### Which of the crystals of three elements has the wanted volume per atom

Question: which of 13 crystals of three elements has a volume per atom of 14.4 Å³, within 0.2 Å³? Volume per atom was calculated one candidate at a time with PBE in VASP 6.6.1. Known beforehand for each candidate is its mean atomic mass:

\begin{tabular}{lrr}
\hline
candidate & structure & mean atomic mass (u) \\
\hline
TlFe2P & Pnma & 86.8 \\
ZrSn3O8 & P-4m2 & 47.9 \\
Lu2FeC4 & Ibam & 64.8 \\
Ba3Ru2O7 & I4/mmm & 60.5 \\
Zn5Ni4Ag & P4/mmm & 67.0 \\
LaTiO3 & cubic perovskite & 47.0 \\
NbMn2Ni & R-3m & 65.4 \\
NiIrGe & Amm2 & 107.8 \\
KNaAu4 & P6\_3mc & 141.7 \\
MnFePt2 & P4/mmm & 125.2 \\
Al4CoNi & I422 & 37.6 \\
YCo4Si & P-6m2 & 58.8 \\
Ni2Hg3Ge & Fd-3m & 132.0 \\
\hline
\end{tabular}

Earlier results for crystals of three elements show that those with a higher mean atomic mass mostly have a larger volume per atom. That guides the choice here. The first run, for Ni2Hg3Ge, gives 17.0 Å³. Too high. Moving to a lower mean atomic mass, I ran NiIrGe (mean atomic mass 107.8 u) and got 13.7 Å³. Fitting a line through the last two results gives a mean atomic mass of roughly 112.9 u. Of the remaining crystals, MnFePt2 comes closest with 125.2 u, and gives 14.5 Å³. That is close enough to 14.4 Å³ to be within the tolerance, so this crystal is the one sought.